Finding a target linear thermal expansion coefficient at 300 K among crystals that contain nickel

Among 9 crystals that contain nickel, which one comes to a linear thermal expansion coefficient at 300 K of 13.0 ×10⁻⁶/K, within 0.3 ×10⁻⁶/K? To find out, PBEsol calculations are run in VASP 6.6.1, one crystal at a time.

The table below collects the bulk modulus for every candidate, as found in earlier calculations.

```json
[
  {"candidate": "NiCu2Ag", "structure": "P4/mmm", "bulk modulus (GPa)": 163.96},
  {"candidate": "Al3NiRu2", "structure": "P-3m1", "bulk modulus (GPa)": 205.43},
  {"candidate": "HfNi", "structure": "Cmcm", "bulk modulus (GPa)": 165.18},
  {"candidate": "NbGaNi2", "structure": "Heusler", "bulk modulus (GPa)": 205.06},
  {"candidate": "TiNiGe", "structure": "half-Heusler", "bulk modulus (GPa)": 160.16},
  {"candidate": "MgNiP", "structure": "half-Heusler", "bulk modulus (GPa)": 117.11},
  {"candidate": "Al2NiCu", "structure": "R3m", "bulk modulus (GPa)": 124.71},
  {"candidate": "NiIr3", "structure": "P-6m2", "bulk modulus (GPa)": 343.23},
  {"candidate": "ZrGaNi2", "structure": "Heusler", "bulk modulus (GPa)": 170.64}
]
```

In previous results for crystals that contain nickel, the linear thermal expansion coefficient at 300 K is mostly smaller when the bulk modulus is higher. That trend guides which candidate to try.

We start with Al2NiCu. Its linear thermal expansion coefficient at 300 K comes out as 16.2 ×10⁻⁶/K.

The result is too high. We move to a crystal with a higher bulk modulus, ZrGaNi2 (170.64 GPa), which gives 12.9 ×10⁻⁶/K.

This crystal is the one that was looked for, so the search stops here.